At which biaxial strain in the (001) plane does the strain normal to the plane of MnNiO2 (P2/m) come to 2.2 %, within 0.4 %? We answer this with PBE calculations in VASP 6.6.1. Calculations are available only at -3, -1.5, +1.5 and +3 %.

We begin at +1.5 %, which gives -1.9 %. The value so far is too low. Since a crystal that is stretched in a plane usually gets thinner across it, the next run used -1.5 %, which gave 2.3 %. With this, the search for 2.2 % is complete after two runs. Interpolation between the runs places the exact value of 2.2 % at about -1.43 %.